Using CP2K at the PBEsol level, we search for the share of Ge replaced by Si that brings the band gap of BaGeO3 (P2_12_12_1) to 3.900 eV within 0.060 eV. The accessible settings are limited to 0, 25, 50, 75 and 100 %.

At 50 %, the initial calculation yields 3.687 eV.

This is too low, and one run does not indicate the direction, so a second run at 75 % follows. It gives 3.897 eV.

This lies within the tolerance of the target, so the search ends after two runs.